# Screening crystals of the CdI2 type for a target minimum direct gap

Which of 8 crystals of the CdI2 type has a minimum direct gap of 6.633 eV, within 0.030 eV? The minimum direct gap is calculated for one candidate at a time with LDA in Elk. The crystal structures had been relaxed with r2SCAN+D3(BJ) before these calculations. The table below gives the mean atomic mass of every candidate, which is known in advance.

| candidate | mean atomic mass (u) |
|---|---|
| HfSe2 | 112.14 |
| ZrS2 | 51.78 |
| SiSe2 | 62.01 |
| SnS2 | 60.94 |
| SiS2 | 30.74 |
| SiO2 | 20.03 |
| PtS2 | 86.40 |
| HfS2 | 80.87 |

The choice is guided by a trend seen in earlier results for crystals of the CdI2 type: those with a higher mean atomic mass mostly show a smaller minimum direct gap.

1. For the first candidate, SiS2, the result is 1.829 eV.
2. The value falls short of the target. Next is SiO2, which has a lower mean atomic mass (20.03 u), and it gives 6.633 eV.

This is the crystal the search was looking for, found after two runs.